Searching among crystals of space group Imm2 for a given band gap

There are 15 crystals of space group Imm2 to choose from. We want one whose band gap is 0.47 eV, within 0.08 eV, and we calculate one candidate at a time with PBE in GPAW 26.7.0.

Earlier calculations provide a useful starting point. The table lists the mean nearest-neighbour distance of every candidate.

```
candidate      mean nearest-neighbour distance (Å)
GeSn                                         2.597
TiAl3                                        2.806
SrTiAl2O6                                    1.929
Si4GeC5                                      1.904
NaLiGe2                                      2.599
MgCd2S3                                      2.498
Al2In6Sb2As5P                                2.576
Ga2InAs3                                     2.523
TaNbSb2                                      2.799
Na2Bi2SO3                                    2.355
NaLiC2                                       1.826
AlGaInAs3                                    2.525
Cd3TeSe2                                     2.705
Zn3SO2                                       2.059
Cd4HgTe5                                     2.857
```

Among crystals of space group Imm2, a larger mean nearest-neighbour distance has mostly gone with a smaller band gap in earlier results. This helps us decide which candidate to try.

The search opens with Na2Bi2SO3, whose band gap turns out to be 1.53 eV.

The value is above the target. We therefore choose Cd3TeSe2, which has a larger mean nearest-neighbour distance of 2.705 Å, and obtain 0.40 eV.

That is close enough to 0.47 eV, and the search ends with this crystal.